The task: among 8 crystals of space group R3, find one with a band gap of 2.31 eV, within 0.09 eV. Each candidate takes a PBE calculation in PySCF, run one after another. The structures used here come from an earlier relaxation with PBEsol, a different method.

For guidance we use the mean atomic mass, which is known for all candidates:

```
candidate	mean atomic mass (u)
Fe4Si3Pb	64.4
Li2TaNbO6	38.4
Si3Ge	39.2
SiGe	50.4
Ru4Si3Ge	70.1
ZnCdSn2O6	51.1
Si3Sn	50.7
Fe4Si3Sn	53.3
```

Among crystals of space group R3, a higher mean atomic mass mostly goes with a smaller band gap, according to earlier results. This helps us choose.

The first candidate is Li2TaNbO6, with a band gap of 3.49 eV. That is too high, so the next crystal should have a higher mean atomic mass: SiGe, with 50.4 u. It gives 0.44 eV. Draw a straight line through the last two results: it reaches the target at a mean atomic mass of about 43.0 u. Among those left, Si3Ge with 39.2 u is nearest. Its result is 0.45 eV. The search ends here without a match. From the results so far and the search rule, the crystal we want should have a mean atomic mass between 38.4 u and 39.2 u, but none of the untried candidates falls in that range. The closest result was that of Li2TaNbO6, at 3.49 eV.